Among 15 crystals that contain silicon, which one reaches a static permittivity of 8.50, within 0.50? We calculate the static permittivity with PBE in the unnamed plane-wave code, candidate by candidate. The following table lists the band gap of the candidates. All values come from earlier calculations.

| candidate | band gap (eV) |
|---|---|
| Si9Ge3N16 (P1) | 3.7 |
| Si2GeN4 (Imma) | 1.9 |
| Li2CdSiTe4 (I-4) | 1.7 |
| Sr2SiN2Cl2 (C2/m) | 2.6 |
| Ba2SiN2Cl2 (C2/m) | 2.7 |
| SiO2 (P3_121) | 5.7 |
| ZrSi2N4 (I-42d) | 2.8 |
| Si7SnC8 (R3m) | 0.4 |
| SiGeO4 (Cmmm) | 2.7 |
| Ge2SiN4 (spinel) | 1.7 |
| Si3N4 (Fd-3m) | 3.3 |
| HfSi4GeN8 (Pm) | 2.7 |
| Cs2SiF6 (Fm-3m) | 6.9 |
| Si3Ge3N8 (R-3m) | 1.7 |
| SiGe4SnN8 (R3m) | 1.4 |

Earlier results for crystals that contain silicon show a trend. Those with a larger band gap mostly have a lower static permittivity. We use this to guide the choice.

We calculate Si3N4 first. Its static permittivity is 12.84.

Above the target, so we move to a larger band gap. SiO2 (5.7 eV) yields 4.64.

Too low. The next choice is Si9Ge3N16, whose band gap is smaller, at 3.7 eV. Its result is 8.62.

This is the crystal we were looking for. Its result matches the target, 8.50.